Finding the pressure that gives Hf2TiRuN4 (Pmmm) its target mean nearest-neighbour distance

This search fixes the pressure for which Hf2TiRuN4 (Pmmm) reaches a mean nearest-neighbour distance of 2.179 Å, give or take 0.001 Å. Calculations: PET-OMat-S, UPET. We can run the calculations only at 0, 2, 4 and 6 GPa.

Starting point 6 GPa. Result: 2.174 Å. We know that pressure usually brings the atoms closer together. With the value too low, the next setting is 2 GPa, and it returns 2.184 Å.

A straight line through the last two runs reaches the target at about 4.0 GPa. The nearest available setting is 4 GPa, and it gives 2.179 Å. This meets the target of 2.179 Å, so no further runs are needed.

Here are the runs from this entry, in the order they ran.

| pressure (GPa) | mean nearest-neighbour distance (Å) |
|---|---|
| 6 | 2.174 |
| 2 | 2.184 |
| 4 | 2.179 |